To identify the biaxial strain in the (0001) plane giving a minimum direct gap of 2.5 eV (tolerance 0.1 eV) for GeC (wurtzite), we performed WC calculations in FLEUR MaX-R8.1 at several settings. The atomic positions and cell parameters used were those obtained from a previous PBEsol relaxation. Runs are available at -1, 0, +1 and +2 % and at no other settings.

The first run, at 0 %, gives 2.8 eV.

The value exceeds the target. To establish the direction of change, we ran a second calculation at +2 %, which yields 2.2 eV.

A straight line through the last two runs reaches the target at about +1.0 %. The nearest available setting is +1 %, which gives 2.5 eV.

This lies within the tolerance, and the search ends here.

A full record of the runs, in the order in which they were made, is given below.

| strain (%) | minimum direct gap (eV) |
|---|---|
| 0 | 2.8 |
| 2 | 2.2 |
| 1 | 2.5 |